The question is which of 10 crystals of space group Pnnm reaches a maximum zone-centre phonon frequency without LO shift of 233.6 cm⁻¹, within 10.0 cm⁻¹. Each candidate is calculated in turn, with PBE in the unnamed plane-wave code. For every candidate, the mean atomic mass is known in advance. It is listed below.

```
candidate  mean atomic mass (u)
La4Se3N2                   91.2
RuAs2                      83.6
La4S3N2                    75.5
PtGe2                     113.4
FeTe2                     103.7
RuSb2                     114.9
La4Te3N2                  107.4
RuP2                       54.3
Al2Sn                      57.6
La4N2O3                    70.2
```

Among crystals of space group Pnnm, a higher mean atomic mass mostly goes with a lower maximum zone-centre phonon frequency without LO shift, according to earlier results. We use this to choose the next candidate. Run 1 is for La4S3N2. It gives 502.1 cm⁻¹. Too high. So the next candidate has a higher mean atomic mass. This is RuSb2, at 114.9 u. Result: 234.1 cm⁻¹. The result is within the tolerance. This crystal is the answer. The search took two runs.